**Screening crystals of space group I-4 for a target mean nearest-neighbour distance**

The aim is to find, among 8 crystals of space group I-4, one with a mean nearest-neighbour distance of 1.8006 Å, within 0.0300 Å. We calculate the mean nearest-neighbour distance for one candidate at a time with SevenNet-l3i5+D3(BJ) in SevenNet. The candidates and their known values of mean atomic mass are listed below.

| candidate | mean atomic mass (u) |
|---|---|
| AlPO4 | 20 |
| BPO4 | 18 |
| LaScTa2O8 | 56 |
| GaPO4 | 27 |
| Zr2SiGeO8 | 34 |
| AlInCu2Te4 | 97 |
| HfGe5N8 | 47 |
| AlCu2BSe4 | 60 |

In earlier results for crystals of space group I-4, the ones with a higher mean atomic mass have mostly had a larger mean nearest-neighbour distance too. We use this to pick the next candidate.

The first candidate is AlCu2BSe4, with a mean nearest-neighbour distance of 2.1988 Å. Since that is too high, we pick Zr2SiGeO8, whose mean atomic mass is lower at 34 u. Its result is 1.7965 Å. That matches the target of 1.8006 Å, so the search ends here.